The task: among 10 crystals of space group R3m, find one with an effective hole mass of 0.51 mₑ, within 0.01 mₑ. Each candidate is calculated in turn with LDA in SIESTA.

We start from earlier calculations. They give the following minimum direct gap for the candidates.

```
candidate,minimum direct gap (eV)
Al2SeS,2.354
TaSbC2,1.484
CdPbSe2,1.581
Sc2Cd3O6,0.987
ScGeBiTe4,0.693
ZnSe,1.377
Mg5TeSe2S2,1.280
Ga3In2N5,0.513
MgPbTeSe,0.980
Ga4InAs2P3,0.761
```

A rule from earlier results applies to crystals of space group R3m. Those with a larger minimum direct gap mostly have a larger effective hole mass. So the minimum direct gap guides the choice.

1. We start with Ga4InAs2P3. The result is 0.13 mₑ.
2. The value is below the target. Next is TaSbC2, with a larger minimum direct gap of 1.484 eV. It gives 0.52 mₑ.

The result matches 0.51 mₑ within the tolerance. The search among the crystals stops here.